Find the pressure for which the mean nearest-neighbour distance of ScInN2 (R-3m) equals 2.2313 Å, within 0.0010 Å. The calculations use PBEsol and run in Quantum ESPRESSO. Only the following settings can be computed: 0, 2, 4 and 8 GPa.

We start at 0 GPa. The result is 2.2598 Å. We have a value that is too high. It is known that pressure usually brings the atoms closer together. This points to 4 GPa as the next setting. That run gives 2.2452 Å. By a linear estimate, the target is reached at about 7.8 GPa. We take 8 GPa, the nearest setting. The run gives 2.2319 Å. This is within the tolerance, so the search ends.